# Workflow record: volume per atom of AlGa2Sb2N (I-4m2) controlled by biaxial strain in the (110) plane

The question was which biaxial strain in the (110) plane gave AlGa2Sb2N (I-4m2) a volume per atom of 22.12 Å³, within 0.04 Å³. It was answered with calculations using PET-MAD-S 1.6 in UPET. Calculations could be carried out only at -2, -1, 0, +1 and +2 %.

The first run, at +1 %, gave 22.29 Å³. At this point the result was too high. It is known that stretching a crystal usually gives it more volume. The search therefore moved to 0 %, which gave 22.10 Å³. With the result within the tolerance around the target of 22.12 Å³, the search was complete after two runs. By interpolation, 22.12 Å³ exactly would lie at about +0.11 %.